This search asks which biaxial strain in its plane gives WMoO6 (single layer) a band gap of 1.26 eV, with a tolerance of 0.03 eV. The answer comes from a series of calculations with r2SCAN in GPAW. Only -2, -1, 0, +1 and +2 % are available as settings for the runs, and any answer must be chosen from among them.

At 0 %, the starting point of the search, the result is 1.54 eV. That lies above the target, and one run alone cannot tell us the direction. A second run at +1 % gives 1.71 eV. From a linear estimate based on the latest two runs, the target should be reached at about -1.6 %. We choose -2 % as the nearest setting and obtain 1.24 eV. This is close enough to 1.26 eV to count as a match, so no further runs are needed. In total we made three runs.

The table below lists every run described above, in the order in which we carried them out.

\begin{tabular}{lr}
\hline
strain (\%) & band gap (eV) \\
\hline
0 & 1.54 \\
1 & 1.71 \\
-2 & 1.24 \\
\hline
\end{tabular}